The question is which of 10 crystals that contain zinc has an effective electron mass of 0.09 mₑ, within 0.01 mₑ. The effective electron mass is calculated for one candidate at a time with PBEsol in ABINIT. For each candidate, the table below gives the band gap obtained in previous calculations.

```
candidate   structure  band gap (eV)
ZnBe3SO3           Pm            1.4
MgZnSe2            Cm            1.8
Zn2Al3InO8       R-3m            2.8
HfZnO3            R32            3.3
ZnBeTeSe         P3m1            1.3
Zn6Te3Se2S         Pm            0.9
LiZnN          P2_1/c            0.4
ZnSe           P6_3mc            1.3
ZnS               R3m            2.1
MgZn3O4         P-43m            1.3
```

In earlier results for crystals that contain zinc, the band gap and the effective electron mass mostly rise together, a larger band gap corresponding to a larger effective electron mass. This trend directs the search.

The search begins with HfZnO3. Its effective electron mass is 0.36 mₑ. Too high a result calls for a smaller band gap. The candidate ZnBeTeSe, at 1.3 eV, gives 0.15 mₑ. Joining the two most recent results by a straight line indicates a band gap of about 0.7 eV. Among those left, Zn6Te3Se2S (0.9 eV) lies nearest and gives 0.10 mₑ. The crystal sought has thereby been found, after three runs in total.